### Which value of the biaxial strain in the (001) plane gives AlIn2SbP2 (I-4m2) the wanted volume per atom

The aim was a volume per atom of 26.077 Å³ for AlIn2SbP2 (I-4m2), within 0.020 Å³, by varying the biaxial strain in the (001) plane. Calculations used LDA in SIESTA 5.4.2. Only -0.75, 0, +0.75 and +1.5 % are available as settings for the runs.

At 0 %, the result is 25.911 Å³.
The current result is too low. Because stretching a crystal usually gives it more volume, the search moved to +0.75 %, which gave 26.066 Å³.
The result is close enough to 26.077 Å³, so no further runs were needed.